Among 10 crystals that contain magnesium, find one with a minimum direct gap of 3.62 eV (tolerance 0.20 eV). Calculations: B3LYP in VASP, one candidate per run. The structures were relaxed with PBE beforehand.

Each candidate's mean atomic mass is known in advance:

| candidate | structure | mean atomic mass (u) |
|---|---|---|
| LiMgAlF6 | P-31c | 19.1 |
| MgZnW2O8 | P2 | 48.8 |
| MgCdS2 | P3m1 | 50.2 |
| MgTe | rock salt | 76.0 |
| MgZnBr4 | Cmmm | 68.2 |
| MgZnF4 | Cmmm | 27.6 |
| Mg4Te3Se | Cm | 69.9 |
| MgZnCl4 | Cmmm | 38.6 |
| MgHfO3 | C2/m | 50.2 |
| MgO | rock salt | 20.2 |

The choice uses a trend from earlier results for crystals that contain magnesium: where the mean atomic mass is higher, the minimum direct gap is mostly smaller.

First up: MgTe, giving 3.31 eV. Fell short. Next, Mg4Te3Se, whose mean atomic mass is lower at 69.9 u, gives 3.28 eV. Mg4Te3Se breaks the rule of thumb and moves away from the target. The mean atomic mass isn't everything. As the value fell short of the target, MgZnBr4, whose mean atomic mass is lower at 68.2 u, was calculated next and gave 3.69 eV. That is the one, so no further candidates need to be checked.